The task was to find, among 11 crystals of two elements, one whose mean nearest-neighbour distance was 2.6361 Å within 0.0400 Å. Candidates were calculated one at a time with PET-OMAD-S in UPET 0.3.1.

The table gives the mean atomic mass of each candidate, known in advance.

| candidate | structure | mean atomic mass (u) |
|---|---|---|
| IrW | Pmma | 188 |
| GeSn2 | fluorite | 103 |
| LuAg2 | I4/mmm | 130 |
| Nb5Si3 | P6_3/mcm | 69 |
| Hf3Ti | Cu3Au type | 146 |
| Si7Ge | P-4m2 | 34 |
| AgBr | zinc blende | 94 |
| SiGe5 | I-4m2 | 65 |
| Ge3C5 | P-43m | 35 |
| NbN | zinc blende | 53 |
| V2N | R-3m | 39 |

For crystals of two elements, a higher mean atomic mass had mostly come with a larger mean nearest-neighbour distance in earlier results, so the search followed that trend.

The first candidate was Nb5Si3, with a mean nearest-neighbour distance of 2.5943 Å.

To bring the value up, we picked AgBr, with a higher mean atomic mass of 94 u, and obtained 2.6588 Å.

That matched the target of 2.6361 Å, so the search stopped after two runs.